Calculations with PBE in GPAW 26.7.0, carried out for one candidate at a time, are used to find which of 11 crystals that contain selenium has a density of 6.404 g/cm³ within 0.200 g/cm³. The mean atomic mass of each candidate is already known and is listed below.

```
candidate       structure  mean atomic mass (u)
CaHgSnSe3             P-6                  99.4
KNa2Se3              Amm2                  53.7
Tl5AgSe3            P-62m                 151.9
Cs2Ni3Se4            Fmmm                  84.2
ZrAl2PbSe6          I-42m                  82.6
Li2Al2TeSe3            C2                  54.0
Ag2Se        antifluorite                  98.2
Zr2HfGeSe8          P-42m                  88.8
Cu4SeS               Amm2                  60.9
ZnCd3Se3S              Pm                  83.9
Ge3TeSeS             P3m1                  76.1
```

Earlier results for crystals that contain selenium show that those with a higher mean atomic mass mostly have a higher density. This trend guides the choice of candidates.

For the first candidate, Ag2Se, the calculation gives 7.310 g/cm³.

The value lies above the target. The search therefore moves to ZrAl2PbSe6, with a lower mean atomic mass of 82.6 u, and obtains 5.948 g/cm³.

Following a straight line through the two most recent results leads to a mean atomic mass near 87.8 u. The next candidate is therefore Zr2HfGeSe8, at 88.8 u, giving 6.294 g/cm³.

This crystal thus meets the target of 6.404 g/cm³ within the tolerance and ends the search after three runs.